A transverse speed of sound of 4.3 km/s, to within 0.1 km/s, is sought among 14 crystals of space group Cmmm. Each candidate in turn is calculated with PBEsol in VASP. Earlier calculations provide the mean nearest-neighbour distance of every candidate, as listed in the following table.

| candidate | mean nearest-neighbour distance (Å) |
|---|---|
| HfTiW2O8 | 1.987 |
| VMo3 | 2.629 |
| Al3Pt5 | 2.599 |
| YTaO4 | 2.022 |
| VWSi4 | 2.566 |
| TaW | 2.763 |
| SrCaZr2O6 | 2.171 |
| LaYRu4Si4 | 2.530 |
| TaAl | 2.801 |
| Nb3Cu | 2.689 |
| Al3Cu5 | 2.491 |
| SrCaPd4P4 | 2.492 |
| In3Ni2Ag | 2.644 |
| WMo | 2.720 |

Earlier results for crystals of space group Cmmm show that those with a larger mean nearest-neighbour distance mostly have a lower transverse speed of sound. This trend, which holds for crystals of space group Cmmm, guides the choice of candidates.

Beginning with LaYRu4Si4, the result is 3.3 km/s.

Too low, so the search moves to a smaller mean nearest-neighbour distance. SrCaZr2O6, at 2.171 Å, yields 4.3 km/s.

Being within the tolerance, this crystal satisfies the search, and no further candidates are examined.